At what strain along [0001] under uniaxial stress does the Fermi velocity of PtSe2 (CdI2 type) come to 4.730 ×10⁵ m/s, within 0.020 ×10⁵ m/s? Calculations with LDA in GPAW will settle this. The calculations are limited to a fixed set of settings, namely -2, -1, 0, +1 and +2 %, and no values in between are available.

A first run at 0 % yields 4.941 ×10⁵ m/s.

The result lies above the target, and one run alone does not tell us the direction. At -2 % we get 5.124 ×10⁵ m/s.

From a linear estimate based on the last two runs, the target should lie near +2.3 %. The run at +2 %, as close as the settings allow, gives 4.726 ×10⁵ m/s.

This result is within the tolerance, so the search is finished.